Selecting among crystals that contain thallium a crystal with a chosen minimum direct gap

In this example we ask which of 9 crystals that contain thallium has a minimum direct gap of 0.7 eV, within 0.1 eV. The minimum direct gap is calculated for one candidate at a time, using PW91 in SIESTA 5.4.2. All structures had been relaxed beforehand, using PBE.

The following table lists the known mean atomic mass of each crystal.

| candidate | structure | mean atomic mass (u) |
|---|---|---|
| Tl3SbTe3 | R3m | 159.7 |
| Cs2TlBiBr6 | Fm-3m | 115.9 |
| Cs2TlBiI6 | Fm-3m | 144.1 |
| TiTl2As2S6 | P-3 | 72.6 |
| Cs2TlBiCl6 | Fm-3m | 89.2 |
| Cs2TlBiF6 | Fm-3m | 79.3 |
| GaTlTeSe | P4/mbm | 120.2 |
| NbTl3Se4 | I-43m | 127.7 |
| V2Tl4O7 | P-3m1 | 79.3 |

For crystals that contain thallium, earlier results suggest a simple rule: where the mean atomic mass is higher, the minimum direct gap is mostly smaller. We let this rule guide the search.

A first calculation is made for TiTl2As2S6. The result is 1.1 eV. Because this is too high, the next run is for Cs2TlBiCl6, a crystal with a higher mean atomic mass (89.2 u). It yields 2.2 eV. Here the rule of thumb fails: the result for Cs2TlBiCl6 is further from the target. The mean atomic mass is a useful guide, but not a complete one. We are above the target, so we look for a higher mean atomic mass. The choice falls on Cs2TlBiI6, with 144.1 u, which gives 1.4 eV. Since the value is too high, the next candidate should have a higher mean atomic mass. We take Tl3SbTe3 (159.7 u) and find 0.7 eV. Its value matches the target of 0.7 eV within the tolerance, so this crystal is the one we sought.